The task is to identify which of 11 crystals that contain manganese has a maximum atomic spin moment of 3.3 μB within 0.1 μB. Candidates are calculated one after another with PBEsol, using Quantum ESPRESSO.

Earlier calculations provide the volume per atom of every candidate, as summarised in the table below.

```
candidate	structure	volume per atom (Å³)
ZrMn2	P6_3/mmc	13.8
Ba2MnCdO4	P4/mmm	17.0
MnNi2Cu2	I4/mmm	11.1
MnZn5O6	P3m1	12.0
Li2MnF6	P-31c	10.4
MnIn2O4	spinel	13.0
MnAu4	I4/m	16.4
MnSiN2	P3m1	9.5
MnZnSeS	R3m	17.3
MnHgTe2	Cm	31.9
MnFeNi5Pd	Pmm2	11.3
```

The choice of the next candidate was guided by earlier results for crystals that contain manganese, according to which the maximum atomic spin moment mostly rises with the volume per atom.

A first calculation is performed for MnAu4 and yields a maximum atomic spin moment of 3.9 μB. Since the value is too high, the search moves to a smaller volume per atom. For MnIn2O4, with 13.0 Å³, 3.9 μB is obtained. This result is too high, so a crystal with a smaller volume per atom is taken next: MnSiN2, with a volume per atom of 9.5 Å³. It gives 1.7 μB. The straight line through the latest two results reaches the target near a volume per atom of 12.0 Å³. MnZn5O6, whose volume per atom of 12.0 Å³ is the closest of the remaining candidates, is calculated next and gives 3.8 μB. A straight line through the last two results places the target at a volume per atom of about 11.4 Å³. Of the remaining candidates, MnFeNi5Pd (11.3 Å³) comes closest and gives 3.3 μB. This crystal is thus the one sought, and no further candidates were calculated. In total, five runs were made.